We want the biaxial strain in the (100) plane that brings the band gap of MgSiAs2 (I-42d) to 2.452 eV. A deviation of up to 0.020 eV is accepted. The runs use r2SCAN0, in VASP. Structural relaxation was done first, with HSE06, not with the method used for the values here. Runs are only possible at -4.5, -3, -1.5 and 0 %.

Run one, at 0 %, returns 2.657 eV. The first setting was the outermost one available. Its value was too high. So the remaining choices all lie on one side. We try -1.5 % next and obtain 2.556 eV. From the last two runs, a linear estimate gives roughly -3.0 %. The closest setting we can use is -3 %. There the value is 2.446 eV. That is close enough to 2.452 eV. The search stops after three runs.